For Ta2Ni5Pd5 (Pmmm), we want a density of 12.230 g/cm³ (within 0.006 g/cm³) and ask which strain along [010] under uniaxial stress gives it. Calculations with r2SCAN in VASP 6.6.1 were used to find out. Our choice was restricted to the settings we could actually run, which were -3, -2, -1 and 0 %.

We started at 0 % and got 12.191 g/cm³.

So far the value is too low. We know that stretching a crystal usually lowers its density, so the next step was -2 %, which gave 12.248 g/cm³.

Drawing a straight line through the last two results puts the target near -1.4 %, so we ran the closest available setting, -1 %, and got 12.220 g/cm³.

Neither -2 % nor -1 % gets within the tolerance of the target, even though 12.230 g/cm³ lies between their results and no setting lies between them. The best we have is -1 % at 12.220 g/cm³. Interpolating linearly gives an estimate of about -1.4 %.